### Pressure as a handle on the lattice parameter c of Ba2TaBiO6 (P4/mmm)

For Ba2TaBiO6 (P4/mmm), the task is to tune the pressure until the lattice parameter c is 8.67 Å to within 0.02 Å. The calculations were done with CHGNet 0.3.0 in the chgnet package. Only 0, 3, 6 and 12 GPa are available as settings for the runs, so intermediate values can't be checked directly.

I started at 6 GPa and got 8.59 Å. As the value is too low and pressure usually shortens the lattice parameters, the search shifts to 3 GPa. That run gave 8.66 Å. That sits within the tolerance of the target, so no further runs are needed. Total: two runs.